To find the pressure that gives TaNb3C4 (C2/m) a density of 9.520 g/cm³ within 0.007 g/cm³, I ran r2SCAN calculations in VASP 6.6.1. We can only run the calculations at 0, 1.5, 3 and 4.5 GPa.

I started at 0 GPa, which gives 9.388 g/cm³.

The value so far is too low. Since pressure raises the density, the next run was 3 GPa, which gave 9.477 g/cm³.

Drawing a straight line through the last two results puts the target near 4.4 GPa. I ran the nearest setting, 4.5 GPa, and got 9.518 g/cm³.

This meets the target of 9.520 g/cm³ within the tolerance, and the search stops after three runs.

All runs described above are listed below in the order they were made.

| pressure (GPa) | density (g/cm³) |
|---|---|
| 0 | 9.388 |
| 3 | 9.477 |
| 4.5 | 9.518 |